This brief looks for the pressure at which Ta3VS10 (P4mm) has a change in volume per atom of -1.6 %, to within 0.3 %. The calculations use SevenNet-0 and are run with SevenNet. For reference, the available settings are 1, 2, 3 and 4 GPa, and no others.

At 3 GPa, the first calculation yields -4.9 %.

This is too low. One run does not show which way to go, so a second run is made at 4 GPa. It gives -6.8 %.

From the last two runs, a linear estimate gives roughly 1.3 GPa. The next run is at 1 GPa, the nearest available setting, with a result of -1.6 %.

That is close enough to the target of -1.6 %, and the search stops here.